Goal: find the strain along [100] under uniaxial stress at which the band gap of SiGeN2O (Cc) reaches 3.78 eV, within 0.02 eV. Calculations with PBE in GPAW. Only -2, -1, 0, +1 and +2 % are open for calculation.

Starting at -2 %: 3.84 eV. Run one sat at the edge of the available settings and came out too high. With one side left to search, -1 % is next. Result: 3.77 eV. This result is close enough to 3.78 eV, and the search ends. An interpolation puts exactly 3.78 eV at roughly -1.14 %.